Goal: find which of 9 crystals that contain silver has a mean nearest-neighbour distance of 1.48 Å, within 0.04 Å. Candidates are calculated one at a time with rSCAN in VASP 6.6.1.

Known mean atomic masses of the candidates:

```
candidate         mean atomic mass (u)
In2NiAg (P3m1)                   99.05
Cu3Ag (Cmmm)                     74.63
LiLaAg2 (P4/mmm)                 90.40
K2AgP (Cmcm)                     54.26
NbVAg2O6 (Fm-3m)                 45.56
LiTaNbAgO6 (R3)                  48.47
Li2Cd4AgAu (R3m)                 96.05
CuAgSnBi (P3m1)                 124.78
AgHF2 (R-3m)                     36.72
```

Earlier results show that for crystals that contain silver the mean atomic mass and the mean nearest-neighbour distance mostly rise together: a higher mean atomic mass, a larger mean nearest-neighbour distance. The choice follows this rule.

Run 1, Cu3Ag: 2.63 Å. The result is above the target, so the next candidate has a lower mean atomic mass. AgHF2, at 36.72 u, gives 1.46 Å. The calculation for AgHF2 gives 1.46 Å, meeting the target. The search ends after two runs.